# Setting the band gap of Mg5Zn3O8 (R3m) with the biaxial strain in the (0001) plane: a worked example

Here is our question. At which biaxial strain in the (0001) plane does the band gap of Mg5Zn3O8 (R3m) reach 2.68 eV, within 0.01 eV? We answer it with PBE+D3 calculations in SIESTA 5.4.2. The structures used here were not relaxed with the same method. They were relaxed beforehand with PBEsol. Only the following settings can be chosen for a run: -2.25, -1.5, -0.75 and 0 %.

First we try 0 %. We obtain 2.59 eV. A result that is too low at the outermost setting leaves only one direction open. The subsequent run therefore used -1.5 %, for which the value was 2.65 eV. A straight line through the two latest points crosses the target at roughly -2.25 %. So we go to -2.25 %, the nearest setting. This gives 2.68 eV. This is within the tolerance. So the search stops here.